Consider 14 crystals of space group Immm. Using PBE in CP2K, we calculate the formation energy candidate by candidate until one reaches -0.693 eV/atom within 0.080 eV/atom.

The mean nearest-neighbour distance of every candidate is already known from earlier calculations, and the values are collected in the following table.

```
candidate  mean nearest-neighbour distance (Å)
NbPt2                                     2.82
ZrHfGe2                                   2.76
Pt2Mo                                     2.75
SnBi2SeS2                                 2.96
ZrTaGe2                                   2.70
Hf2NbWO8                                  2.03
Si2GeSnO8                                 1.84
BiSbSe3                                   2.92
ZrWGe2                                    2.65
HfGe3O8                                   1.94
ZrNbSi2                                   2.66
TiNb2C3                                   2.21
GaSbSe3                                   2.75
SiGeSn2O8                                 1.89
```

Earlier results for crystals of space group Immm show that those with a larger mean nearest-neighbour distance mostly have a higher formation energy, and we use this to guide the choice among the candidates. The first candidate is ZrWGe2, and its formation energy comes out as -0.054 eV/atom. This is too high, so we turn to a crystal with a smaller mean nearest-neighbour distance: TiNb2C3, whose mean nearest-neighbour distance is 2.21 Å. It gives -0.723 eV/atom. This crystal is therefore the one we were looking for.